We search 14 crystals that contain ruthenium for a maximum atomic spin moment of 3.9 μB, allowing a deviation of 0.2 μB. The calculations, one candidate at a time, use PBE+U in VASP. Before starting, we gather the volume per atom of each candidate from earlier calculations in the following table.

| candidate | volume per atom (Å³) |
|---|---|
| EuGa10Ru2 (Cmcm) | 17.30 |
| LaGd2Ru8C6 (Fmmm) | 13.20 |
| Eu10Hg3Ru (P6_3/mmc) | 35.26 |
| Sr3NiRuO6 (R-3c) | 13.80 |
| KFeRuF6 (Imma) | 16.30 |
| Gd2InRu (P6_3cm) | 24.18 |
| SrV2Ru2O9 (Cmc2_1) | 12.45 |
| LiNiRuO4 (P2_1) | 10.85 |
| GdRu12C6 (R-3m) | 12.23 |
| Eu2RuRe3 (P6_3/mmc) | 19.29 |
| EuIrRuP2 (P3_221) | 18.39 |
| TaMn2RuO8 (Imm2) | 11.31 |
| Ca4V3RuO12 (I4/mmm) | 11.51 |
| La2NiRuO6 (P2_1/c) | 12.57 |

Among crystals that contain ruthenium, earlier results show that the maximum atomic spin moment is mostly larger when the volume per atom is larger, which gives us a sensible order in which to test the candidates.

Our first choice is Eu2RuRe3. Its maximum atomic spin moment is 6.6 μB.

Because the value is above the target, we look for a smaller volume per atom and take SrV2Ru2O9 (12.45 Å³). Its result is 0.2 μB.

A straight line through the last two results puts the target at a volume per atom of about 16.40 Å³. Of the candidates left, KFeRuF6 is closest, at 16.30 Å³. It gives 3.8 μB.

This matches the target of 3.9 μB, so the search stops after three runs.